Determination of the share of In replaced by Al at which InAs (zinc blende) attains a target entropy at 298 K

The share of In replaced by Al at which the entropy at 298 K of InAs (zinc blende) reaches 28.4 J/(K·mol of atoms), within 0.6 J/(K·mol of atoms), was sought by calculations at the PET-OMAD-S level with UPET. For this search, computations are limited to the settings 0, 25, 50, 75 and 100 %.

The first run, at 0 %, gave 39.2 J/(K·mol of atoms). A value above the target was obtained in the first run, which used a setting at one end of the range. The search is therefore continued on the one remaining side, with 25 %. The result is 36.8 J/(K·mol of atoms). The previous change proved too small. Proceeding in the same direction, a run at 75 % was carried out and yielded 31.1 J/(K·mol of atoms). According to a straight line through the last two runs, the target lies at about 99 %. The closest setting available, 100 %, gave 28.1 J/(K·mol of atoms). The target of 28.4 J/(K·mol of atoms) is thus met within the tolerance, and the search is ended after four runs.